### Candidates with a given maximum zone-centre phonon frequency without LO shift from crystals that contain nitrogen

The target is a maximum zone-centre phonon frequency without LO shift of 561.2 cm⁻¹, with a tolerance of 20.0 cm⁻¹, among 11 crystals that contain nitrogen. Each candidate is calculated in turn with MACE-MPA-0 in MACE. Earlier calculations give the mean nearest-neighbour distance for every candidate, as listed here.

| candidate | structure | mean nearest-neighbour distance (Å) |
|---|---|---|
| AlGaIn4N6 | Cm | 2.018 |
| ZrHf2Ge3N8 | P1 | 1.901 |
| Al3In3As2N4 | P3m1 | 2.131 |
| HfTiN | Cmmm | 2.142 |
| Zn2SiGeN4 | Pc | 1.866 |
| Cr4CN3 | Pm-3m | 2.017 |
| ZrHfRuN3 | P-3m1 | 2.207 |
| LaNO4 | I4_1/amd | 1.568 |
| YAlInN3 | Imm2 | 2.196 |
| HfV5CN5 | P3m1 | 2.112 |
| CdCN2 | R-3m | 1.529 |

For crystals that contain nitrogen, earlier results suggest that the maximum zone-centre phonon frequency without LO shift is mostly lower where the mean nearest-neighbour distance is larger. Candidates are chosen with this in mind.

Starting with ZrHf2Ge3N8, the calculation gives 705.8 cm⁻¹.

Too high. The search turns to AlGaIn4N6, whose mean nearest-neighbour distance of 2.018 Å is larger, and finds 631.4 cm⁻¹.

Drawing a straight line through the last two points, the target lies near a mean nearest-neighbour distance of 2.128 Å. The closest candidate left is Al3In3As2N4, at 2.131 Å, with a result of 693.3 cm⁻¹.

This does not fit the rule of thumb: the result for Al3In3As2N4 is further from the target, showing that mean nearest-neighbour distance alone does not settle it. The search continues. With the result too high, YAlInN3 follows, having a larger mean nearest-neighbour distance of 2.196 Å. It gives 548.4 cm⁻¹.

This is the crystal that was looked for, so the search ends here.